Aim of this experiment: find the biaxial strain in the (0001) plane that brings the in-plane stress of GaN (wurtzite) to -6.738 GPa (tolerance 0.600 GPa). Method: PBEsol, as implemented in VASP 6.6.1. Keep in mind that calculations are possible at -1.5, -0.75, +0.75 and +1.5 % and at no other settings.

At +0.75 %, the first calculation gives 3.126 GPa.

Known from physics: more stretching needs more tensile stress. With the current value too high, the search moves to -0.75 % and obtains -3.318 GPa.

From a linear estimate through the two most recent runs, the target should lie at about -1.55 %. The next run is at -1.5 %, the nearest available setting, and gives -6.812 GPa.

The target is reached within the tolerance after three runs, and the search is complete.